I search 10 crystals of space group I4mm that contain oxygen for a longitudinal speed of sound of 5.4 km/s, within 0.1 km/s, calculating each candidate in turn with MACE-MPA-0 in MACE. I start from the known mean atomic mass of the candidates, listed here.

| candidate | mean atomic mass (u) |
|---|---|
| Zr3HfSi4O4 | 52.4 |
| La3PrCl4O4 | 63.6 |
| LaBiTeO2 | 101.5 |
| LaSmCuO4 | 59.5 |
| ZrTi2N2O | 38.5 |
| Li6PbO5 | 27.4 |
| CaLaAlO4 | 38.6 |
| BaSrIrO4 | 68.7 |
| Ba3HfSnO7 | 68.4 |
| Sr3HfSnO7 | 56.0 |

Earlier results for crystals of space group I4mm that contain oxygen show that those with a higher mean atomic mass mostly have a smaller value of longitudinal speed of sound. I use this to choose the next candidate.

The search begins with ZrTi2N2O. Its longitudinal speed of sound is 7.9 km/s.

Too high, so I move to a higher mean atomic mass and pick BaSrIrO4 (68.7 u). The result is 4.8 km/s.

From the last two results, a linear estimate puts the target at a mean atomic mass of about 62.9 u. Among the remaining crystals, La3PrCl4O4 is closest with 63.6 u. It gives 4.5 km/s.

The result for La3PrCl4O4 moved away from the target, against the rule of thumb, so the mean atomic mass is not all that counts. I continue the search. Being too low, the last result points to a lower mean atomic mass. Sr3HfSnO7, with 56.0 u, is calculated next and gives 6.0 km/s.

Linear estimate from the last two runs: a mean atomic mass of about 59.0 u. Of those left, LaSmCuO4 (59.5 u) is nearest and gives 5.4 km/s.

This is the crystal I was looking for, so the search ends here.